Question: which of the 8 crystals of four elements reaches a minimum direct gap of 4.84 eV, within 0.04 eV? It is answered by calculating one candidate at a time with LDA in GPAW 26.7.0. The crystal structures were relaxed beforehand with another method, PBE+D3(BJ).

For all candidates, the mean atomic mass is given below:

```
candidate    structure  mean atomic mass (u)
In4TeSe2S           Pm                  97.1
W2Mo2TeSe7          Pm                 103.3
Al2Ga5InSe8       P3m1                  71.8
GeSnBi4Te8          Cm                 146.3
AlB3P2N2          Pmm2                  18.7
LiHf2CuSe5        Cmcm                  91.4
NaBH4O4         P2_1/c                  10.2
BiSbTeSe2          R3m                 123.3
```

Earlier results for crystals of four elements show that those with a higher mean atomic mass mostly have a smaller minimum direct gap. This guides the choice of the next candidate.

First comes LiHf2CuSe5. Its minimum direct gap is 0.29 eV. To bring the value up, NaBH4O4 is taken next, since its mean atomic mass is lower (10.2 u). The result is 4.86 eV. Since this result meets the target within the tolerance, this crystal is the answer.